Runs with PBEsol in VASP 6.6.1 search for the biaxial strain in the (110) plane that brings the density of Ba2TiSnO6 (P4/mmm) to 6.64 g/cm³, within 0.01 g/cm³. The available settings are -1, -0.5, 0, +0.5 and +1 %, and nothing in between can be run.

Run one: 0 %, giving 6.71 g/cm³. So far the result is too high, and stretching a crystal usually lowers its density. That points to +0.5 %, which gives 6.67 g/cm³. From the last two runs, a linear estimate gives roughly +0.88 %. +1 % is the nearest setting on offer, and it yields 6.62 g/cm³. No setting hits the target. +0.5 % and +1 % are neighbours, and 6.64 g/cm³ lies between their results, but neither result is within the tolerance. Closest is +1 %, with 6.62 g/cm³. A straight line between the two reaches 6.64 g/cm³ at about +0.80 %.